Calculations with PBE (VASP 6.6.1) were used to establish which biaxial strain in the (001) plane brings the strain normal to the plane of Rh (fcc) to 1.31 %, with a tolerance of 0.10 %. Runs are restricted to -1.5, -0.75, +0.75 and +1.5 %.

At −0.75 %, the initial value is 0.68 %. Because a crystal that is stretched in a plane usually gets thinner across it, a result that is too low points to −1.5 % as the next setting. That run gives 1.38 %. This meets the target: at −1.5 % the value is 1.38 %, after two runs in total. Exactly 1.31 % would correspond to about −1.425 %, as interpolation between the runs shows.